Adjusting biaxial strain in the (100) plane to reach a target mean nearest-neighbour distance in Ba2TiSnO6 (P4/mmm)

This section finds the biaxial strain in the (100) plane at which the mean nearest-neighbour distance of Ba2TiSnO6 (P4/mmm) comes to 2.1705 Å, within 0.0010 Å, using calculations with PBEsol in Quantum ESPRESSO 7.5. Calculations are available only at -1, 0, +1 and +2 %.

Starting at 0 %, the result is 2.1660 Å. The value found up to this point is too low. Stretching a crystal usually moves its atoms apart, so the search moves to +2 %, where the result is 2.1753 Å. On a straight line through the last two runs, the target falls at roughly +1.0 %. The next run is therefore at +1 %, which gives 2.1704 Å. This meets the target of 2.1705 Å within the tolerance, which ends the search.